The aim here is to find the shear strain between [0001] and [11-20] at which the mean nearest-neighbour distance of Mn2NiCu (R3m) comes to 2.3980 Å, within 0.0006 Å. Each step is a PBEsol calculation run in VASP. Calculations are available only at 0, +1.2, +2.4 and +3.6 %, so the answer has to be one of these settings.

Starting at 0 %, we find 2.4039 Å.

Too high at the outermost setting: the remaining candidates all lie on one side. Moving to +1.2 %, we obtain 2.4013 Å.

The linear estimate from the last two runs is about +2.7 %. The nearest setting we can use is +2.4 %, giving 2.3976 Å.

We have thus reached 2.3980 Å within the tolerance, and the search finishes here.

Here, in the order they were made, are all the runs discussed above.

```
strain (%),mean nearest-neighbour distance (Å)
0,2.4039
1.2,2.4013
2.4,2.3976
```